For In2Ag2Au (Aea2), the density is to be brought to 10.731 g/cm³ within 0.050 g/cm³ by choosing the pressure. Runs use PET-OMAD-S in UPET 0.3.1. The available settings are 0, 2, 4 and 8 GPa, and no others.

A first run is made at 0 GPa. It gives 10.374 g/cm³. So far the result is too low. It is known that pressure raises the density. The search therefore moves to 2 GPa, which gives 10.631 g/cm³. That moved towards the target without reaching it, so the next run goes further, to 8 GPa. It gives 11.262 g/cm³. The target lies between the results at 2 GPa and 8 GPa, so the next run is at 4 GPa. It gives 10.861 g/cm³. The results for 2 GPa and 4 GPa lie on either side of 10.731 g/cm³. These are adjacent settings, so there is nothing left to try, and neither is within the tolerance. Of the two, 2 GPa comes closer with 10.631 g/cm³. Interpolating linearly gives about 2.9 GPa for the target.